## Finding the pressure that gives ZrSiO4 (I4_1/amd) a target shortest interatomic distance

For ZrSiO4 (I4_1/amd), the pressure is varied until the shortest interatomic distance reaches 1.617 Å within 0.005 Å. All runs use PBE in the unnamed plane-wave code. The workflow accepts 0, 7, 15, 50 and 100 GPa as settings and no others.

The first run, at 0 GPa, gives 1.639 Å. The result is too high, and because pressure usually brings the atoms closer together, the search moves to 7 GPa. This run gives 1.627 Å. Drawing a straight line through the last two results puts the target near 12.8 GPa. The next run uses 15 GPa and gives 1.615 Å. This value is close enough to the target, and the search stops here.